The search runs over 10 crystals of space group P2_1/m. The target maximum zone-centre phonon frequency without LO shift is 1180.9 cm⁻¹, within 30.0 cm⁻¹. One candidate at a time gets a PET-OMAD-S calculation in UPET 0.3.1. First, the known values. Earlier calculations give each candidate's volume per atom, as listed here.

| candidate | volume per atom (Å³) |
|---|---|
| Si2CN4 | 9.01 |
| PdPtSi2 | 14.71 |
| NaHO | 10.33 |
| TiPtSi2 | 15.27 |
| TaNb | 17.62 |
| Ta3VC4 | 10.44 |
| SiGe2P4 | 22.17 |
| ZrTiSi2 | 15.98 |
| Pt2SiGe | 15.52 |
| GeSn2P4 | 26.31 |

Here is a rule of thumb for crystals of space group P2_1/m. When the volume per atom is larger, the maximum zone-centre phonon frequency without LO shift is mostly lower. Earlier results support this, and we use it to choose. We calculate TiPtSi2 first and get 385.4 cm⁻¹. Below target. We go to Ta3VC4, with its smaller volume per atom of 10.44 Å³, and get 728.5 cm⁻¹. That is too low. So we want a crystal whose volume per atom is smaller. We take Si2CN4, with a volume per atom of 9.01 Å³. It gives 1196.7 cm⁻¹. That result falls inside the tolerance. The search ends here with this crystal, after three runs.